In this section I look for the strain along [010] under uniaxial stress that brings the uniaxial stress of HfTi7Si8 (Pmmm) to 1.4 GPa, within 0.3 GPa, with calculations done in VASP at the PBEsol level. Only the settings -1.6, -0.8, +0.8 and +1.6 % were available for the runs.

At −0.8 %, the first calculation gives −1.3 GPa. It is known that more stretching needs more tensile stress. As the current value was too low, this pointed towards +0.8 %, and that run returned 1.3 GPa. That is within the tolerance, so this run concluded the search.